Calculations with PET-OMAD-S in UPET 0.3.1 are used to determine the biaxial strain in the (100) plane at which the volume per atom of MgTi2O5 (Cmcm) equals 11.18 Å³, within 0.03 Å³. Calculations can be carried out at the following settings only: -2, -1, 0, +1 and +2 %.

First, the calculation is carried out at 0 %. The result is 11.30 Å³. The next setting is fixed by the observation that stretching a crystal usually gives it more volume. As the present value is too high, the run is made at -1 %. It gives 11.16 Å³. The required value, 11.18 Å³, is reproduced within the tolerance, and the search is concluded. Interpolation between the calculated points places exactly 11.18 Å³ at roughly -0.86 %.